Calculations with UPET at the PET-MAD-S 1.6 level are employed to determine the strain along [001] under uniaxial stress at which the density of ScGeBiTe4 (I-4m2) equals 6.04 g/cm³ within 0.01 g/cm³. Because runs can be performed only at 0, +1, +2 and +3 %, the discussion that follows is confined to these settings.

The first run, at 0 %, gives 6.19 g/cm³. The result so far was too high, and since stretching a crystal usually lowers its density, the next run used +1 %, which gave 6.14 g/cm³. A linear estimate based on the two latest runs gives roughly +3.0 %, and the calculation at the closest available setting, +3 %, returns 6.04 g/cm³. This value is within the tolerance of the target, so no further runs were needed, and the search was complete after three runs.